We search 13 crystals of space group R3m for one with a minimum direct gap of 1.395 eV, within 0.090 eV. Each candidate is calculated in turn with PBEsol in Quantum ESPRESSO. Structure relaxation had been done separately, with PBE. Each candidate's mean atomic mass is available in advance, as listed below.

```
candidate   mean atomic mass (u)
KIO3                        42.8
ZrSiC2                      35.8
AlInP2                      50.9
LiNbO3                      29.6
Y3Sc3GaN7                   40.7
Al2Ga3P5                    41.8
ZnSnTeSe                    97.7
ZnPb3Te3Se                 143.6
Cd5Te4Se                   115.1
Cd3PbS4                     84.1
ScAgS2                      54.2
TiSiC2                      25.0
ZnSn3Te3Se                 110.4
```

For crystals of space group R3m, earlier results suggest that as the mean atomic mass rises, the minimum direct gap tends to fall. That helps in choosing which candidate to try.

We start with ZnSnTeSe, which gives 0.223 eV. Since the value is too low, we move to AlInP2, which has a lower mean atomic mass (50.9 u). The result is 1.320 eV. This is the crystal we were after, which ends the search after two runs.